Using VASP with PBEsol, we look for the share of Al replaced by Sc at which the formation energy of Al4GaInN6 (Cm) comes to -1.2554 eV/atom, to within 0.0200 eV/atom. Sampling is restricted to 0, 25, 50, 75 and 100 %, with nothing in between.

Starting at 75 % yields -1.1852 eV/atom. Since the value is too high and a single run cannot tell the direction, 25 % is tried next, giving -1.1109 eV/atom. Since the last step moved away from the target, the next run is at 100 % on the other side, giving -1.3075 eV/atom. Neither 75 % nor 100 % hits the target of -1.2554 eV/atom within the tolerance, although the two neighbouring settings bracket it. With -1.3075 eV/atom, 100 % comes closest. On a straight line between their results, the target falls at about 89 %.